Among 11 crystals that contain nitrogen, you look for a band gap of 0.91 eV, with a tolerance of 0.10 eV. The calculations run one by one in VASP with r2SCAN. For each candidate we already know the mean nearest-neighbour distance from previous calculations, as the table shows.

```
candidate	structure	mean nearest-neighbour distance (Å)
GaIn5N6	P3m1	2.1050
Hf3Ge3N8	P-6	1.9024
ZrSi3Ge2N8	Pm	1.7746
Zr5HfC3N3	Cm	2.3003
Ga6As4PN	Pm	2.2713
ZrNb3N4	C2/m	2.1851
HfGeSn4N8	Pm	1.9784
Ti2N2O	Cc	1.8900
Al3B3SbP2N3	P31m	1.8012
ScZn2PN4	I-4	1.8080
ScTi2N3	Immm	2.1360
```

Among crystals that contain nitrogen, those with a larger mean nearest-neighbour distance mostly have a smaller band gap in earlier results, and this guides our choice. First you compute Ti2N2O and get 1.71 eV. To bring the value down, you take GaIn5N6, with a larger mean nearest-neighbour distance (2.1050 Å), and obtain 0.19 eV. The last two points suggest, on a straight line, a mean nearest-neighbour distance of roughly 2.0032 Å. Among the remaining crystals HfGeSn4N8 is closest, at 1.9784 Å. Its result is 0.94 eV. HfGeSn4N8 yields 0.94 eV and meets the target. This takes three runs in total.